The aim is to find, among 8 crystals of space group P422, one with a formation energy of -3.3062 eV/atom (tolerance 0.1000 eV/atom). Each candidate is calculated in turn with PBEsol in GPAW 26.7.0.

From earlier calculations, the candidates have the following volumes per atom:

\begin{tabular}{lr}
\hline
candidate & volume per atom (Å³) \\
\hline
HfWTe8 & 28.6 \\
ZrHfTi2O8 & 10.3 \\
TiWTe8 & 27.8 \\
ZrHfSi2O8 & 9.6 \\
In8Cu2AgAu & 20.3 \\
ZrWTe8 & 28.7 \\
ZrHfGe2O8 & 10.2 \\
TaNbSe8 & 22.0 \\
\hline
\end{tabular}

Earlier results show that, for crystals of space group P422, the formation energy is mostly higher when the volume per atom is larger. This guides which candidate comes next.

1. First up is HfWTe8: -0.2653 eV/atom.
2. Too high. Next is ZrHfTi2O8, with the smaller volume per atom of 10.3 Å³, giving -3.3029 eV/atom.

The result is within tolerance, so this is the crystal sought, and the search ends after two runs.